Picking a candidate from crystals that contain aluminium with a given formation energy

To find which of 12 crystals that contain aluminium has a formation energy of −0.3462 eV/atom within 0.0200 eV/atom, I calculated the formation energy for one candidate at a time with PBEsol in VASP. Previous calculations have already provided the volume per atom of all candidates, as shown here:

| candidate | structure | volume per atom (Å³) |
|---|---|---|
| Al2Co2Cu | I4/mmm | 11.83 |
| Al3As2P | Cm | 22.06 |
| AlHgO2 | R-3m | 11.57 |
| Hf2Al3C4 | P6_3/mmc | 11.60 |
| AlGa2As3 | Imm2 | 22.77 |
| AlB5Sb2N4 | Cm | 13.85 |
| Al3In2P5 | Imm2 | 22.25 |
| Al6Co2NiCuRh2 | Pmm2 | 12.29 |
| Al2InSb3 | I-4m2 | 30.99 |
| Al2InBSb2As2 | Pmm2 | 24.29 |
| Al2AgAuS4 | I-4 | 20.53 |
| Al4As2PN | P-42m | 18.39 |

Looking at earlier results for crystals that contain aluminium, the ones with a larger volume per atom mostly show a higher formation energy, so the volume per atom serves as a guide in the choice.

The first candidate is Al2InBSb2As2, and its formation energy comes out at 0.0373 eV/atom. The result is above the target, so I moved to a crystal with a smaller volume per atom, namely Al4As2PN (18.39 Å³). That gives −0.5273 eV/atom. The linear estimate through the last two runs is a volume per atom near 20.28 Å³. The best match left is Al2AgAuS4, with 20.53 Å³, giving −0.6824 eV/atom. That goes against the rule of thumb: Al2AgAuS4 is further from the target, so the volume per atom alone doesn't decide it. To bring the value up, the next candidate needs a larger volume per atom. That is AlGa2As3, with 22.77 Å³, which gives −0.3510 eV/atom. So this crystal is the one, found after four runs.